### Screening crystals of three elements for a target mean nearest-neighbour distance

Calculations with r2SCAN in VASP are carried out on 8 crystals of three elements, one at a time, to find one with a mean nearest-neighbour distance of 2.61 Å, within 0.04 Å. For all candidates, the mean atomic mass is available in advance. The values are as follows.

```
candidate  structure  mean atomic mass (u)
InAgSn          P3m1                 113.8
TiSnO3          Amm2                  42.9
La3Pt3Bi4      I-43d                 183.8
Zr2Cu3Ag        P3m1                  80.2
Mg3Al2N4        C2/c                  20.3
CdGeP2         P-4m2                  61.7
Ge2PN3          P2_1                  36.4
Hf4BC3         Pm-3m                  95.1
```

The selection of candidates is guided by earlier results for crystals of three elements, in which a higher mean atomic mass mostly goes with a larger mean nearest-neighbour distance.

For InAgSn, the first crystal considered, the calculation gives 2.89 Å. The value lies above the target. The search therefore moves to Zr2Cu3Ag, whose mean atomic mass of 80.2 u is lower, and obtains 2.70 Å. Fitting a straight line to the last two points gives a mean atomic mass of roughly 64.3 u for the target. Among the candidates left, CdGeP2, with 61.7 u, is closest. Its result is 2.41 Å. No candidate remains to be evaluated within the expected interval. The results obtained and the selection rule place the mean atomic mass of the wanted crystal between 61.7 u and 80.2 u, and no untried candidate lies there. The nearest value found was 2.70 Å, for Zr2Cu3Ag.